**Selecting one of the crystals of space group R-3m by its elastic constant C13**

LDA calculations in VASP are run on 9 crystals of space group R-3m, one at a time, until one shows an elastic constant C13 of 23 GPa within 3 GPa. Earlier calculations give the volume per atom of each candidate:

| candidate | volume per atom (Å³) |
|---|---|
| NaAsF4 | 11.880 |
| Ca2Pt3O8 | 12.790 |
| NaPF4 | 11.239 |
| SrCdO2 | 14.231 |
| LiAlTe2 | 23.125 |
| Y3AlN4 | 12.545 |
| NaBiF4 | 14.056 |
| NaSbF4 | 13.384 |
| CsYTe2 | 36.618 |

The choice follows a trend from earlier results for crystals of space group R-3m: where the volume per atom is larger, the elastic constant C13 is mostly lower.

The first candidate is Ca2Pt3O8, with an elastic constant C13 of 94 GPa. Since the value exceeds the target, we pick CsYTe2, with a larger volume per atom of 36.618 Å³. Its result is 23 GPa. With this result, the crystal fits the target of 23 GPa, and no further candidates are needed. The search took two runs.